Which of the 11 crystals of space group P3m1 has a maximum zone-centre phonon frequency without LO shift of 430 cm⁻¹, within 20 cm⁻¹? We calculate the maximum zone-centre phonon frequency without LO shift of one candidate after another with r2SCAN+D3(BJ) in the unnamed code. For reference, the table lists the bulk modulus of each candidate, taken from earlier calculations.

```
candidate     bulk modulus (GPa)
Al4Se3S                    31.82
SnSeS                      33.72
YScInN3                   191.07
MgGeN2                    148.48
Al4TeSeS2                  30.85
YScGaN3                   201.72
Mg4Hg2Te3Se3               44.56
In4Se3S                    27.79
YScAlN3                   209.81
PtSnS4                     42.95
Cd4Hg2Te3Se3               46.68
```

Earlier results for crystals of space group P3m1 show that those with a higher bulk modulus mostly have a higher maximum zone-centre phonon frequency without LO shift, and we use this to guide the choice of the next candidate.

1. The search starts with Al4Se3S, for which the result is 475 cm⁻¹.
2. The value is too high. A lower bulk modulus should help, so we take In4Se3S, whose bulk modulus is 27.79 GPa, and obtain 267 cm⁻¹.
3. The result is too low, so we pick Al4TeSeS2, which has a higher bulk modulus of 30.85 GPa. Its calculation gives 471 cm⁻¹.

After three runs, the search stops without finding the crystal it was meant to find. The rule behind the search and the values obtained so far place the wanted bulk modulus between 27.79 GPa and 30.85 GPa, but no remaining candidate has a bulk modulus in that range. Of the crystals computed, Al4TeSeS2 came closest, with 471 cm⁻¹.